To find the strain along [010] under uniaxial stress that gives Rb2NiTe2 (Immm) a volume per atom of 33.30 Å³ (within 0.03 Å³), we ran a series of r2SCAN+rVV10 calculations in the unnamed plane-wave code. For this question, the choice is limited to -2, -1, 0, +1 and +2 %, since those are the only settings at which runs are possible.

We start at 0 %. This gives 33.07 Å³. The current value is too low, and stretching a crystal usually gives it more volume. This points to +1 % as the next setting. The run gives 33.24 Å³. The last step went the right way but not far enough. Going further, to +2 %, gives 33.41 Å³. No setting meets the tolerance. The target of 33.30 Å³ lies between the results for +1 % and +2 %, which are neighbours among the available settings, but neither is close enough. The closest is +1 %, at 33.24 Å³. A straight line between the two results reaches the target at about +1.4 %.

The runs described above are listed here in the order in which they were carried out.

```
strain (%)  volume per atom (Å³)
0                          33.07
1                          33.24
2                          33.41
```